At which share of Se replaced by S does the maximum zone-centre vibration frequency of CdSe (zinc blende) reach 285.85 cm⁻¹, within 4.00 cm⁻¹? Calculations with PBEsol in GPAW 26.7.0 can answer this. Runs were possible at a fixed set of settings only. These were 0, 25, 50, 75 and 100 %.

At 25 %, the calculation gives 258.00 cm⁻¹.
The result is below the target. We need a second point to learn the direction. At 75 %, we get 278.60 cm⁻¹.
Fitting a straight line to the last two runs gives about 93 %. So the next run is at 100 %. It gives 287.55 cm⁻¹.
The target is reached, and the search ends after three runs.